The question is at which biaxial strain in the (11-20) plane the band gap of ZnSiN2 (R-3m) reaches 3.690 eV, to within 0.001 eV. We answer it by calculation with mBJ in VASP. The crystal structures were relaxed beforehand with PBEsol. We should keep in mind that runs can only be made at the following settings: -2, -1, 0, +1 and +2 %.

At 0 %, the starting point, the result is 3.664 eV.

That is too low, and from one run we cannot tell which way to go. So we try −1 % as well, which gives 3.690 eV.

That meets the tolerance, and we can stop after two runs.